Which of these 9 crystals of space group P31m has a mean nearest-neighbour distance of 2.47 Å, within 0.01 Å? Each candidate is calculated in turn, with PBE+D3(BJ) in VASP. For each candidate the mean atomic mass is available in advance:

| candidate | mean atomic mass (u) |
|---|---|
| AlGa3In2N6 | 46 |
| Ga3In9Te5Se6S | 99 |
| Al2GaIn3As3P3 | 65 |
| Hf6Te5SeS6 | 110 |
| Ga6In6Te2Se9S | 88 |
| Ga3In9Te2Se9S | 93 |
| Zn6P3BrCl2 | 53 |
| Al4TeSe2S | 53 |
| Ge2SnPb3P6 | 89 |

For crystals of space group P31m, a higher mean atomic mass mostly goes with a larger mean nearest-neighbour distance. We use this to pick the next candidate.

The search begins with Al4TeSe2S, whose mean nearest-neighbour distance is 2.43 Å.

The result is below the target. So the next pick is Al2GaIn3As3P3, with a higher mean atomic mass of 65 u. It gives 2.47 Å.

The result is within the tolerance. The search ends with this crystal.